Steering the volume per atom of HfPbO3 (R3m) with the biaxial strain in the (0001) plane

The goal is to find the biaxial strain in the (0001) plane at which the volume per atom of HfPbO3 (R3m) comes to 13.98 Å³, give or take 0.02 Å³. The tool for this is LDA, run in GPAW 26.7.0. Runs were possible at a fixed set of values, namely -1, 0, +1 and +2 %.

A first run at 0 % returns 13.85 Å³. The result is too low. Basic physics says that stretching a crystal usually gives it more volume. This makes +1 % the sensible next setting. It returns 13.99 Å³. The value falls within the tolerance. With two runs, the search is complete. An exact 13.98 Å³ would lie at about +0.93 %, if we interpolate between the runs.